Calculations with PBEsol in VASP determine the biaxial strain in the (0001) plane at which the strain normal to the plane of NbP (WC type) comes to 0.54 %, within 0.10 %. Runs are available only at -1.5, -0.75, +0.75 and +1.5 %.

The run at -1.5 % comes first and gives 1.14 %. It is known that a crystal that is stretched in a plane usually gets thinner across it. The value so far being too high, +0.75 % was chosen next and gave -0.55 %. A linear estimate from the last two results puts the target near -0.70 %. The closest setting is -0.75 %, which gives 0.56 %. The target of 0.54 % is met within the tolerance, and the search is complete.